## What biaxial strain in its plane gives WSeS (single layer) the mean nearest-neighbour distance we want?

We want the biaxial strain in its plane at which WSeS (single layer) has a mean nearest-neighbour distance of 2.4565 Å, to within 0.0007 Å, and we find it with MACE-MPA-0+D3(BJ) calculations in MACE. Runs are possible at -1, -0.5, 0, +0.5 and +1 %, and at no other settings.

At 0 %, the first calculation comes out at 2.4612 Å. The value so far is too high. Since stretching a crystal usually moves its atoms apart, the next setting to try is −1 %, which gives 2.4543 Å. The last two runs, joined by a straight line, reach the target at roughly −0.68 %. So the next run is at −0.5 %, the nearest setting available, giving 2.4577 Å. Neither −1 % nor −0.5 % works. These neighbouring settings give results on either side of the target of 2.4565 Å, but both fall outside the tolerance. The best we can do is −0.5 %, which gives 2.4577 Å, while a straight line between the two results crosses the target at about −0.68 %.